At which biaxial strain in the (010) plane does the density of MnZnTe2 (P4/mmm) come to 6.498 g/cm³, within 0.010 g/cm³? We determine this with SevenNet-l3i5 in SevenNet 0.13.0. The available settings are 0, +0.75, +1.5 and +2.25 %, and no others.

The search begins at 0 %, where the result is 6.567 g/cm³. The current result is too high. It is known that stretching a crystal usually lowers its density. The search accordingly steps to +1.5 %, where the value becomes 6.437 g/cm³. Drawing a straight line through the last two results, we expect the target at about +0.80 %. The nearest setting, +0.75 %, yields 6.502 g/cm³. The value falls within the tolerance, and the search concludes here.